The question here was which of the 12 crystals that contain indium reaches a maximum zone-centre phonon frequency without LO shift of 201 cm⁻¹ to within 20 cm⁻¹. I used MACE-MPA-0 in MACE and calculated the candidates one after the other. The following table shows the volume per atom of the candidates, as known from earlier calculations.

```
candidate	structure	volume per atom (Å³)
In7As2P5	R3m	27.51
InCuO2	R-3m	14.40
Sc2TiInO6	R3	11.94
In3Cu2Au4Pd3	P3m1	20.15
TaInSn2O6	P4/mmm	14.13
NbInPb2O6	Amm2	15.18
Al2GaIn3O9	P-3m1	11.01
In3Ni2Au	Cmmm	19.40
In6CS	P-6m2	27.45
In2TeSe	Fmmm	32.01
AlInS3	R3c	19.84
InBiSbAs	R3m	28.31
```

Earlier results for crystals that contain indium show that those with a larger volume per atom mostly have a lower maximum zone-centre phonon frequency without LO shift. I used this to guide my choice.

The first candidate I calculated was In6CS, and its maximum zone-centre phonon frequency without LO shift came out as 569 cm⁻¹.

To bring the result down, I went to In2TeSe, which has a larger volume per atom (32.01 Å³). Its result was 206 cm⁻¹.

This crystal matches the target of 201 cm⁻¹ within the tolerance, which ended my search.